For Li2TaNbO6 (R3), the question is which biaxial strain in the (0001) plane gives a minimum direct gap of 3.587 eV, with a tolerance of 0.005 eV. The runs use PBEsol in Quantum ESPRESSO. Calculations are available only at -2, -1, 0, +1 and +2 %.

At 0 %, the first calculation gives 3.549 eV. That is too low. To find out which way the value moves, a second run is made at −1 %, and it gives 3.572 eV. By a linear estimate from the last two runs, the target lies at about −1.7 %. The closest setting that can be used is −2 %, and it gives 3.589 eV. The target is reached within the tolerance, and the search finishes here.

The following table gives every run mentioned above, listed in the order they were made.

```
strain (%)  minimum direct gap (eV)
0                             3.549
−1                            3.572
−2                            3.589
```